## Defect formation energy across a set of oxygen vacancies

We search 16 oxygen vacancies for a defect formation energy of 3.27 eV, within 0.10 eV, calculating one candidate at a time with PBE in VASP.

Values of the maximum shift of a host atom for all candidates were available from earlier calculations and are collected below.

| candidate | crystal structure | defect | max. shift of a host atom (Å) |
|---|---|---|---|
| KCaCO3F | P-6m2 | O vacancy, cell of 27 atoms | 0.248 |
| BaSrTi2O6 | P4mm | O vacancy (site 1 of 4), cell of 29 atoms | 0.151 |
| TaAsO5 | P4/nmm | O vacancy (next to 2 Ta), cell of 27 atoms | 0.200 |
| HfGeO4 | I4_1/a | O vacancy, cell of 23 atoms | 0.348 |
| SiGeO4 | Cmmm | O vacancy (next to 1 Ge and 2 Si), cell of 23 atoms | 0.719 |
| MgCdSn2O6 | Cm | O vacancy (site 5 of 6), cell of 29 atoms | 0.171 |
| ZrHfO4 | Pc | O vacancy (site 2 of 4), cell of 23 atoms | 0.064 |
| Cs2TiGe3O9 | P6_3/m | O vacancy (next to 2 Ge), cell of 29 atoms | 0.281 |
| ZrHfTi2O8 | I-4m2 | O vacancy (site 2 of 2), cell of 35 atoms | 0.208 |
| HfTiPb2O6 | P4mm | O vacancy (next to 1 Hf), cell of 29 atoms | 0.527 |
| Mg2Zn3CdO6 | P3m1 | O vacancy (site 4 of 6), cell of 35 atoms | 0.311 |
| Mg2ZnCdO4 | Pm | O vacancy (next to 1 Cd, 1 Mg and 2 Zn), cell of 31 atoms | 0.460 |
| MgZn2CdO4 | P3m1 | O vacancy (site 3 of 8), cell of 47 atoms | 0.324 |
| AlFeBi2O6 | R3 | O vacancy (3-fold site), cell of 29 atoms | 0.699 |
| K3TaNb2O9 | P4mm | O vacancy (site 3 of 6), cell of 29 atoms | 0.105 |
| ScInAu2O4 | P-3m1 | O vacancy (next to 1 Au and 3 Sc), cell of 31 atoms | 0.920 |

Since earlier results for oxygen vacancies mostly pair a larger maximum shift of a host atom with a lower defect formation energy, the candidates are chosen accordingly. Starting with the O vacancy in Mg2Zn3CdO6, the result is 3.78 eV. Being above the target, this calls for a larger maximum shift of a host atom. The O vacancy in HfGeO4, at 0.348 Å, gives 3.83 eV. The O vacancy in HfGeO4 does not follow the expected trend: its result moved away from the target. Other factors besides the maximum shift of a host atom matter, and further candidates are calculated. Being above the target, this calls for a larger maximum shift of a host atom. The O vacancy in Mg2ZnCdO4, at 0.460 Å, gives 3.37 eV. This crystal meets the target of 3.27 eV within the tolerance, and the search stops.